For Al3Ga5Se8 (P3m1), we look for the biaxial strain in the (0001) plane at which the in-plane stress equals 1.2 GPa within a tolerance of 0.2 GPa. The answer is found by running r2SCAN+D3(BJ) calculations in the unnamed plane-wave code at several settings. Runs can be carried out at -2, -1, +1 and +2 % and at no other settings.

A first calculation at -1 % returns -1.3 GPa. The value so far was too low, and since more stretching needs more tensile stress, the search moved to +1 %, which gave 1.2 GPa. With this the search was complete, since the result is within the tolerance.